We want the biaxial strain in the (001) plane at which Co4NiSi10 (Immm) has an in-plane stress of -6.3 GPa, give or take 0.6 GPa, and find it with r2SCAN in VASP. Only the settings -1.6, -0.8, +0.8 and +1.6 % are available for runs.

The search begins with a run at +0.8 %, giving 2.5 GPa. As more stretching needs more tensile stress, and the result so far is too high, -0.8 % is tried next. It yields -2.9 GPa.

The linear estimate based on the last two results is about -1.81 %, so the next run is at -1.6 %, the nearest available setting. It gives -6.2 GPa. That is within the tolerance, and the search is complete.

Summary of runs, earliest first:

| strain (%) | in-plane stress (GPa) |
|---|---|
| 0.8 | 2.5 |
| -0.8 | -2.9 |
| -1.6 | -6.2 |